We ask at which pressure the volume per atom of Nb3Si (Pm-3n) reaches 15.900 Å³, within 0.030 Å³, and answer this with r2SCAN calculations in VASP. Calculations are available only at the following settings: 0, 2, 4, 6 and 8 GPa.

We begin at 2 GPa, where the calculation yields 16.361 Å³. The current value is too high, and the physics offers a clear guide here: pressure lowers the volume per atom. Following this, the search turns to 4 GPa, where the value is 16.198 Å³. Fitting a straight line to the last two results gives an estimate of about 7.7 GPa. The nearest available choice is 8 GPa, where the calculation returns 15.895 Å³. This meets the target of 15.900 Å³ within the tolerance, which concludes the search after three runs.